## Finding the shear strain between [1-100] and [11-20] that gives GaAgO2 (R-3m) the wanted minimum direct gap

We look for the shear strain between [1-100] and [11-20] that gives GaAgO2 (R-3m) a minimum direct gap of 3.77 eV, within 0.01 eV. Each run is an evGW@r2SCAN calculation in VASP 6.6.1. Structure relaxation was a separate step. It used another method, PBEsol. You can run the calculation at 0, +2.25, +4.5 and +6.75 %, but at no other setting.

The first run is at 0 %. It gives 3.81 eV. The first setting was at the edge of the range. Its result is too high. The remaining settings all lie on one side of it. Next comes +2.25 %, which gives 3.77 eV. That meets the target of 3.77 eV. No more runs are needed.